At which pressure does the effective hole mass of Ta3VO10 (Pm) come to 2.948 mₑ, within 0.040 mₑ? We answer this with r2SCAN calculations in VASP. Calculations are available only at 0, 5, 15 and 20 GPa.

The first run, at 15 GPa, gives 2.122 mₑ. The value is too low. One run cannot indicate the direction, so we add a second run at 0 GPa, which gives 2.949 mₑ. With this, the search for 2.948 mₑ is complete after two runs. Exactly 2.948 mₑ would follow at about 0.02 GPa, by interpolation between the runs.